## Which of the mercury-doped crystals has the maximum gap near the Fermi level I want?

Which of 10 mercury-doped crystals has a maximum gap near the Fermi level of 0.38 eV, within 0.08 eV? I calculated the maximum gap near the Fermi level with PBE in the unnamed code, one candidate at a time. Earlier calculations already give the change in volume per atom of each candidate, and I have collected them in the table below.

```
candidate    crystal structure                      defect  change in volume (%)
AlGaIn2P4                 P3m1  Hg-doped, cell of 32 atoms                   1.2
Al2GaInO6                   Cm  Hg-doped, cell of 30 atoms                   5.3
AuPS4                      I-4  Hg-doped, cell of 24 atoms                   3.2
Li2ZrTeO6                   R3  Hg-doped, cell of 40 atoms                   4.3
Al2In5AsP6                Imm2  Hg-doped, cell of 28 atoms                   1.5
AlB2P3                  Cmc2_1  Hg-doped, cell of 72 atoms                   0.4
ZnF2                    rutile  Hg-doped, cell of 48 atoms                   2.5
Zn4Cd2Te3S3                 Cm  Hg-doped, cell of 36 atoms                   0.1
GaInP2                     R3m  Hg-doped, cell of 28 atoms                  -0.4
Al2GaN3                     Cm  Hg-doped, cell of 36 atoms                   2.4
```

For mercury-doped crystals, earlier results show a clear tendency: a larger change in volume per atom mostly comes with a larger maximum gap near the Fermi level. I let this guide the choice.

The first candidate is Hg-doped Al2GaInO6, and its maximum gap near the Fermi level comes out as 1.62 eV. Since the value is too high, I chose Hg-doped ZnF2, with a change in volume per atom of 2.5 %, which is smaller. The result is 2.95 eV. The result for Hg-doped ZnF2 moved away from the target, against the rule of thumb, so the change in volume per atom is not all that counts. I carried on with the search. Since the value is too high, I chose Hg-doped Zn4Cd2Te3S3, with a change in volume per atom of 0.1 %, which is smaller. The result is 0.42 eV. This crystal fits the target of 0.38 eV, and I stopped there after three runs.